At which biaxial strain in the (0001) plane does the density of In6WO12 (R-3) reach 7.243 g/cm³, within 0.020 g/cm³? This is determined here through PET-OMat-S+D3(BJ) calculations in UPET 0.3.1. The admissible settings are limited to 0, +1.5, +3 and +4.5 %.

The search begins at 0 %, which gives 7.367 g/cm³. At this stage the result is too high. It is known that stretching a crystal usually lowers its density. The search therefore moves to +1.5 %, where the value is 7.241 g/cm³. The value is sufficiently close to the target of 7.243 g/cm³, and the search is complete after two runs.